Using SIESTA 5.4.2 with vdW-DF-cx, several runs were made to find the pressure at which ZnGeN2 (R3m) has a volume per atom of 10.879 Å³, allowing a difference of 0.050 Å³. Calculations can only be carried out at the following settings: 0, 5, 10 and 15 GPa.

At 0 GPa, the first calculation gives 11.813 Å³.

The current result is too high. From physics it is known that pressure lowers the volume per atom. Following this, the next run used 5 GPa and gave 11.456 Å³.

Drawing a straight line through the last two results puts the target at about 13.1 GPa. The closest available setting is 15 GPa, and there the value is 10.889 Å³.

This result is close enough to the target of 10.879 Å³, and the search stops after three runs.